### Selecting among crystals of four elements a crystal with a chosen volume per atom

Here we search 12 crystals of four elements for one with a volume per atom of 25.263 Å³, accepting a deviation of 0.800 Å³. The calculations, made one candidate at a time, use r2SCAN in VASP.

We already know the mean atomic mass of all candidates. It is listed below.

```
candidate,mean atomic mass (u)
Zr2NiPtGe2 (P-4m2),97
Al5Ga3Sb2As6 (Cm),65
LaZrNO2 (Imma),55
SrZnAsF (P4/nmm),62
NbAg3Te3S (R3m),104
MgCdSn8Se10 (P3m1),94
SrCaRu2O6 (Imm2),43
Ba2CdGe2O7 (P-42_1m),54
TaNbRuW (F-43m),140
AlGa5In2As8 (Cm),75
YSc2In2N5 (R-3m),48
GaIn5As5N (P3m1),86
```

To choose among the candidates, we can draw on earlier results for crystals of four elements. In these, crystals with a higher mean atomic mass mostly have a larger volume per atom.

A first calculation is made for AlGa5In2As8. The result is 24.122 Å³.

Since the value is too low, the next candidate should have a higher mean atomic mass. We take GaIn5As5N (86 u) and find 25.685 Å³.

This crystal meets the target within the tolerance, which concludes the search.